Which of 8 crystals of two elements has a minimum direct gap of 5.1 eV, within 0.1 eV? The minimum direct gap is calculated with B1WC in VASP 6.6.1, one candidate at a time. The crystal structures were relaxed beforehand with HSE06+D3. For each candidate, the mean atomic mass is available in advance, as shown below.

```
candidate          mean atomic mass (u)
CO2 (Pbcn)                           15
SO2 (Aea2)                           21
SnS2 (R-3m)                          61
AsCl3 (R-3)                          45
Se2C (Pnma)                          57
HfSe2 (CdI2 type)                   112
InSe (P6_3/mmc)                      97
Se2C (P4_2/mnm)                      57
```

Earlier results for crystals of two elements show that a higher mean atomic mass mostly goes with a smaller minimum direct gap. This is used to guide the choice of candidates.

1. The first candidate is InSe, and its minimum direct gap comes out as 1.3 eV.
2. The value falls short of the target. Next, AsCl3 is chosen for its lower mean atomic mass (45 u), and 5.1 eV is obtained.

The search is ended here, since this crystal is the one sought. It was found after two runs.